## Target electronic permittivity: a search through crystals of space group C2/c

The question is which of 13 crystals of space group C2/c has an electronic permittivity of 2.777, within 0.100. The electronic permittivity is calculated with PBE in VASP, one candidate at a time. The band gap of each candidate is known from earlier calculations. The values are listed below.

```
candidate  band gap (eV)
Ag2CO3              1.48
Na4B2O5             3.68
YTaO4               4.05
K2CO3               3.75
SiO2                5.59
NaSbO2              1.48
YNbO4               3.67
Cd2P3Cl             1.13
NaMgBO3             3.61
NaInSi2O6           3.48
MgSiO3              4.56
SrC2                2.30
Li2PbO2             2.37
```

Among crystals of space group C2/c, a larger band gap mostly goes with a lower electronic permittivity. Earlier results show this. The search uses it as a guide. The first calculation is for K2CO3. The result is 2.314. Too low. The next pick is NaInSi2O6, whose band gap is smaller, at 3.48 eV. It gives 3.030. By a straight line through the last two points, the target needs a band gap of about 3.58 eV. Of the remaining crystals, NaMgBO3 is closest with 3.61 eV. It yields 2.705. The tolerance is met. This crystal is the result of the search.